## Matching a target minimum optical phonon frequency within a set of crystals of space group Pmm2

Here we search among 12 crystals of space group Pmm2 for a crystal with a minimum optical phonon frequency of 66 cm⁻¹, give or take 4 cm⁻¹. Each candidate is calculated separately with PET-OMat-S in UPET 0.3.1. Before we start, it helps to look at what earlier calculations tell us. The following table gives the bulk modulus for each candidate.

```
candidate	bulk modulus (GPa)
NbMoN2	341
Fe2Ni4PtIr	120
Fe3Co5	278
AlBAsN	118
MnZn2NiTe4	45
PtIrWMo	287
Co2Ni3Pd2Pt	172
Co2Ni3PdRu2	190
KLaHf2O6	145
In2Ni3Cu3	136
Ni6PtRu	198
Al2Cu3Ag3	109
```

Earlier results for crystals of space group Pmm2 show that those with a higher bulk modulus mostly have a higher minimum optical phonon frequency as well, and we can use this to guide our choice. For MnZn2NiTe4, the first candidate, the result is 37 cm⁻¹. Since the result is too low, the next candidate should have a higher bulk modulus. Al2Cu3Ag3, at 109 GPa, gives 66 cm⁻¹. This crystal therefore meets the target of 66 cm⁻¹ within the tolerance, and the search stops after two runs.